**Finding the strain along [001] under uniaxial stress that gives Si3GeSn2N8 (Pm) a chosen mean nearest-neighbour distance**

The goal here is to find the strain along [001] under uniaxial stress at which Si3GeSn2N8 (Pm) has a mean nearest-neighbour distance of 1.8230 Å, within 0.0006 Å. We answer this with SevenNet-0, using SevenNet. The runs can only be made at the following settings: -2.4, -1.2, 0, +1.2 and +2.4 %.

We start at −2.4 %. This gives 1.8178 Å. To correct a value that is too low, we use the fact that stretching a crystal usually moves its atoms apart. This leads to 0 %, and the run gives 1.8231 Å. Since this is close enough to 1.8230 Å, the search is complete. An interpolation between the runs places the exact value of 1.8230 Å near −0.05 %.